We want to find the pressure at which Cs4Au6S5 (P31m) has a lattice parameter a of 10.25 Å, within 0.01 Å. The runs are done with r2SCAN, using the unnamed code. We should keep in mind that runs can only be made at the following settings: 0, 0.5, 1 and 2 GPa.

We begin at 0 GPa and obtain 10.39 Å. The value so far is too high. Since pressure usually shortens the lattice parameters, the next setting should lie on the side this indicates, and so we take 1 GPa, which gives 10.25 Å. This result is within the tolerance, so the search is finished.